Among 8 crystals with the zinc-blende structure, we look for a mean nearest-neighbour distance of 2.070 Å, within 0.030 Å, by computing one candidate at a time with WC in GPAW 26.7.0.

All candidates come with a known mean atomic mass, given in the following table.

```
candidate	mean atomic mass (u)
BN	12
SiSn	73
VN	32
NbS	62
BP	21
BAs	43
GaSb	96
GeC	42
```

Earlier results for crystals with the zinc-blende structure show that those with a higher mean atomic mass mostly have a larger mean nearest-neighbour distance, and this guides the choice of candidates.

The first candidate is BN, whose mean nearest-neighbour distance comes out at 1.561 Å. A higher mean atomic mass should raise the result, so we calculate BAs, with 43 u, and find 2.069 Å. This crystal fulfils the criterion, which concludes the search.